Screening crystals that contain potassium by volume per atom

Suppose we need a volume per atom of 18.3 Å³, within 0.9 Å³, and have 11 crystals that contain potassium to choose from. Using PET-OMAD-S in UPET 0.3.1, we calculate the volume per atom of one candidate after another.

The mean atomic mass of every candidate is already known:

\begin{tabular}{lr}
\hline
candidate & mean atomic mass (u) \\
\hline
K2TaSbO6 (Fm-3m) & 47.69 \\
KSbO3 (R-3) & 41.77 \\
KAg3 (Cu3Au type) & 90.68 \\
CsKNa2Se2 (P-4m2) & 62.66 \\
K2AlInTe4 (I-42m) & 91.30 \\
KCdCl3 (cubic perovskite) & 51.57 \\
K2Se3 (Pnma) & 63.02 \\
K3I2Br (P4/mmm) & 75.17 \\
KNa3Br4 (Pm-3m) & 53.46 \\
KCaNbWO6 (F-43m) & 45.19 \\
KTaSe3 (cubic perovskite) & 91.39 \\
\hline
\end{tabular}

We can use a trend from earlier results: in crystals that contain potassium, a higher mean atomic mass usually comes with a larger volume per atom. We start with K2Se3. Its volume per atom comes out as 29.0 Å³. The result is above the target, so we move to a lower mean atomic mass. The crystal KCaNbWO6, at 45.19 u, gives 12.4 Å³. Draw a straight line through the last two results: it reaches the target at a mean atomic mass of about 51.53 u. Among those left, KCdCl3 with 51.57 u is nearest. Its result is 27.4 Å³. A linear estimate from the last two results points to a mean atomic mass near 47.70 u. The closest remaining candidate is K2TaSbO6, at 47.69 u, which gives 12.6 Å³. After four runs, we stop. The results and the search rule point to a mean atomic mass between 47.69 u and 51.57 u for the wanted crystal. No candidate left untried has a value there. The nearest we found was 12.6 Å³, for K2TaSbO6.